Finding the biaxial strain in the (10-10) plane at which AlSb (wurtzite) reaches a set band gap

For AlSb (wurtzite), find the biaxial strain in the (10-10) plane at which the band gap comes to 0.938 eV within 0.010 eV. Each run is a calculation with PBE in FLEUR MaX-R8.1. The crystal structures were relaxed beforehand with another method, PBEsol. Runs can be done only at -2.25, -1.5, -0.75 and 0 %.

A first calculation at 0 % yields 1.009 eV. At the outermost setting the value was already too high. The remaining settings therefore all lie on one side, and -1.5 % comes next, giving 0.861 eV. Next comes -0.75 %, the available setting nearest to -0.72 %, where a straight line through the last two runs reaches the target. It gives 0.941 eV. That result is close enough to the target of 0.938 eV, and the search stops after three runs.